To find which of 13 crystals of space group Imm2 reaches a shear modulus of 177 GPa within 8 GPa, calculations with PET-MAD-S 1.6 in UPET are made candidate by candidate.

For each candidate, earlier calculations give the volume per atom shown in the table.

```json
[
  {"candidate": "HfTaW2Mo2", "volume per atom (Å³)": 17.4},
  {"candidate": "Hg3Te2Se", "volume per atom (Å³)": 33.6},
  {"candidate": "Hf2TiTaNbC5", "volume per atom (Å³)": 11.5},
  {"candidate": "Hf2NbCN2", "volume per atom (Å³)": 11.6},
  {"candidate": "TiNb3N4", "volume per atom (Å³)": 10.6},
  {"candidate": "ZrHf4CN4", "volume per atom (Å³)": 11.9},
  {"candidate": "TiMoN2", "volume per atom (Å³)": 9.8},
  {"candidate": "HfMoP2", "volume per atom (Å³)": 16.0},
  {"candidate": "TaNb5P6", "volume per atom (Å³)": 15.9},
  {"candidate": "RbSrBi", "volume per atom (Å³)": 43.3},
  {"candidate": "Al4Cu4Se7S", "volume per atom (Å³)": 21.1},
  {"candidate": "Hf2Ta2NbC5", "volume per atom (Å³)": 11.6},
  {"candidate": "Ga6In2BiAs6P", "volume per atom (Å³)": 24.9}
]
```

For crystals of space group Imm2, earlier results indicate that the shear modulus is mostly lower where the volume per atom is larger. The search uses this as a guide.

Calculated first, Ga6In2BiAs6P gives 34 GPa. The value falls short, so the choice falls on a smaller volume per atom: TiMoN2 (9.8 Å³) yields 205 GPa. Linear estimation from the last two results suggests a volume per atom of about 12.3 Å³. Nearest among those left is ZrHf4CN4, with 11.9 Å³, which gives 144 GPa. A straight line through the last two results puts the target at a volume per atom of about 10.8 Å³. Of those left, TiNb3N4 comes nearest (10.6 Å³), and it gives 214 GPa. Too high a result calls for a larger volume per atom, and Hf2NbCN2, with 11.6 Å³, gives 134 GPa. Next, because the value is too low, comes Hf2TiTaNbC5, whose volume per atom of 11.5 Å³ is smaller. Its result is 174 GPa. The crystal thus meets the target within the tolerance, and the search ended.